At what biaxial strain in the (001) plane does the strain normal to the plane of FeP (Pnma) come to 1.259 %, to within 0.100 %? I looked for it with PET-OMat-S, run in UPET 0.3.1. The settings available to me are -2, -1, +1 and +2 %, and nothing in between.

Starting at -1 %, I got 0.621 %. Right now the value is too low. Since a crystal that is stretched in a plane usually gets thinner across it, I moved to -2 %. The value there is 1.297 %. This one is within the tolerance. The search is finished. An interpolation between the runs places exactly 1.259 % near -1.94 %.